The task is to find the biaxial strain in the (001) plane at which NaLiCl2 (P4/mmm) has a density of 2.14 g/cm³. A deviation of 0.01 g/cm³ is allowed. Each run uses PBE in VASP. Settings in between cannot be run. The allowed settings are -4.5, -3, -1.5 and 0 %.

The first setting tried is 0 %. It yields 2.06 g/cm³. So far the result is too low. Since stretching a crystal usually lowers its density, we move to -3 %. The result is 2.14 g/cm³. This value is close enough to the target. No further runs are needed.